Question: at which strain along [0001] under uniaxial stress does the Fermi velocity of CuPt (R-3m) reach 7.40 ×10⁵ m/s, within 0.02 ×10⁵ m/s? We answer this with PBE calculations in GPAW. Only the settings -1, 0, +1 and +2 % are available for runs.

Run 1 is at 0 % and gives 7.27 ×10⁵ m/s. The value is below the target. To find the direction, a second run is made at -1 %. The result is 7.11 ×10⁵ m/s. Drawing a straight line through the last two results gives about +0.8 %. The next run is at +1 %, the nearest option. The result is 7.40 ×10⁵ m/s. That is within the tolerance of the target. The search ends here.